Target electron affinity within films with (100) faces

Candidates are calculated one after another until one has an electron affinity of 2.491 eV, within 0.070 eV. The pool holds 9 films with (100) faces. The method is PBE in CP2K 2026.2. Relaxation of the structures was done separately, with LDA.

Earlier calculations give the band gap of each candidate. The table lists these values.

| candidate | crystal structure | film | band gap (eV) |
|---|---|---|---|
| ZrTi3O8(100) | Cmmm | 9.7 Å | 1.60 |
| ZrHfO4(100) | Pmmn | 3.5 Å | 3.66 |
| ScInN2(100) | C2/m | 13.6 Å | 1.63 |
| ScIn3Te4(100) | I-42m | 4.1 Å | 0.68 |
| SrTiO3(100) | I4/mcm | 8.2 Å | 2.55 |
| Ga2S3(100) | Imm2 | 12.6 Å | 1.95 |
| Si2GeSn(100) | Pmma | 8.0 Å, H-capped | 0.58 |
| Li3AlGa2O6(100) | C2/m | 12.9 Å | 2.23 |
| HfTiO4(100) | I-4m2 | 7.7 Å | 3.08 |

For films with (100) faces, the band gap and the electron affinity tend to move in opposite directions. A larger band gap usually means a smaller electron affinity. The search uses this pattern.

First, ZrTi3O8(100) is calculated. It gives 5.635 eV. The target is lower. Hence ZrHfO4(100) is tried, whose band gap is larger at 3.66 eV. Its value is 2.451 eV. The crystal matches the target within the tolerance. No further candidates are needed.